Locating a desired change in volume per atom among point defects in crystals that contain tungsten

We screened 16 point defects in crystals that contain tungsten for a change in volume per atom of -0.483 %, within 0.100 %, by calculating one candidate at a time with rev-vdW-DF2 in VASP. Earlier calculations had provided the distance to the site's neighbours for every candidate, as summarised in the following table.

```
candidate    crystal structure                                                             defect  mean distance to neighbours (Å)
WSe2                  P6_3/mmc                                         Pt-doped, cell of 24 atoms                            2.577
WMoS4                    P-6m2  P-doped, −1% biaxial strain in the (0001) plane, cell of 24 atoms                            2.408
WTe2                  P6_3/mmc                                          V-doped, cell of 24 atoms                            2.691
TaWTe2Se2                 P3m1                      25% N, +2% biaxial strain in the (0001) plane                            2.145
WMo3Te4Se4                P3m1                                         Br-doped, cell of 48 atoms                            2.617
WMo2Se2S4                 P3m1                                         As-doped, cell of 36 atoms                            2.549
WTeSe                     Pnnm                                         Sb-doped, cell of 24 atoms                            2.782
W3MoSe5S3                 P3m1                                         Cl-doped, cell of 36 atoms                            2.509
WMo3S8                    Pmm2                                         Se-doped, cell of 24 atoms                            2.532
WMo3Te8                  P-6m2                                                           4.17% Sb                            2.744
WMoTe2SeS                 P3m1                                         As-doped, cell of 24 atoms                            2.533
W3MoTe4Se4                  Pm                                                           12.5% Br                            2.604
W2Mo2Te3Se5               P3m1                                         Cl-doped, cell of 36 atoms                            2.556
W2SeS3                  P2_1/m                                                            8.33% N                            2.012
NbW2MoS8                  Pmm2                                         Bi-doped, cell of 24 atoms                            2.653
PtWTeS3                   P3m1                                         Fe-doped, cell of 24 atoms                            2.514
```

For point defects in crystals that contain tungsten, earlier results indicated that the change in volume per atom was mostly larger when the distance to the site's neighbours was larger. The choice of candidates followed this trend.

The search started with As-doped WMoTe2SeS and obtained -1.131 %. This result was too low, so a crystal with a larger distance to the site's neighbours was taken next: W3MoTe4Se4 with 12.5% Br, with 2.604 Å, gave -0.918 %. From a straight line through the two latest results, the target was expected near a distance to the site's neighbours of 2.749 Å. We therefore calculated WMo3Te8 with 4.17% Sb, with 2.744 Å, and obtained -0.870 %. The value lay below the target, and the search moved to a larger distance to the site's neighbours. The candidate Sb-doped WTeSe, with a distance to the site's neighbours of 2.782 Å, gave -0.501 %. The search among crystals ended here, as this candidate matched the target within the tolerance.